Effective electron mass of crystals that contain scandium: search for a set value

Of 9 crystals that contain scandium, one with an effective electron mass of 1.726 mₑ, within 0.060 mₑ, is sought. Each candidate is calculated in turn with r2SCAN in VASP 6.6.1. Band gap of the candidates, from earlier calculations:

```
candidate          band gap (eV)
LaScSi2O7 (C2)             5.218
La2ScGaO6 (Fm-3m)          3.576
ScAlIn2N4 (I-4)            2.069
MgSc2HfO6 (Imm2)           3.584
YScC3N6 (Cm)               2.368
Sc5Al3N8 (R-3m)            0.814
YSc2GaN4 (R-3m)            0.871
ScCdS2Cl (P2/m)            1.580
ScInO3 (R3m)               2.813
```

Trend for crystals that contain scandium from earlier results: larger band gap, mostly larger effective electron mass. The candidates are chosen accordingly. Run 1, ScAlIn2N4: 0.324 mₑ. Too low. Next candidate, larger in band gap: LaScSi2O7 (5.218 eV), with 2.084 mₑ. Since the last result is too high, the next candidate has a smaller band gap: MgSc2HfO6, at 3.584 eV, giving 0.948 mₑ. No crystal found. The band gap sought lies between 3.584 eV and 5.218 eV, as follows from the results so far and the rule guiding the search. None of the remaining untried candidates has a band gap there. Closest value: 2.084 mₑ, for LaScSi2O7.